We search 11 crystals that contain aluminium for one with an effective hole mass of 0.23 mₑ, within 0.04 mₑ, and calculate each candidate in turn with WC in FLEUR. We relax the crystal structures with PBEsol before these calculations. We start from the minimum direct gap of each candidate, which earlier calculations provide. These values appear in the table below.

```
candidate	structure	minimum direct gap (eV)
CaHfAl2O6	Imm2	4.187
YSc2Al2N5	R-3m	1.345
GaAlN2	P-4m2	2.784
AlP	zinc blende	3.145
AlAuO3	C2/c	1.688
Al2GaN3	Immm	2.814
AlGaInP3	P3m1	1.031
Al2AsP	P-4m2	1.338
Al2GaSbP2	Imm2	0.671
AlGa2Sb2P	I-4m2	0.491
AlB2PN2	I-4m2	1.133
```

Among crystals that contain aluminium, a larger minimum direct gap mostly goes with a larger effective hole mass, according to earlier results. This guides which candidate we try.

1. We start with Al2GaN3, which gives 0.70 mₑ.
2. This is too high, so we move to a crystal with a smaller minimum direct gap: AlAuO3, with 1.688 eV. It gives 1.73 mₑ.
3. The result for AlAuO3 moves away from the target, against the rule of thumb, so the minimum direct gap does not decide everything. Since the value is too high, we try AlGa2Sb2P, which has a smaller minimum direct gap (0.491 eV). It gives 0.11 mₑ.
4. From the last two points, a straight line gave about 0.580 eV for the minimum direct gap at the target. Al2GaSbP2, with 0.671 eV, was nearest among those left and gave 0.23 mₑ.

So this crystal is the one we look for, found after four runs.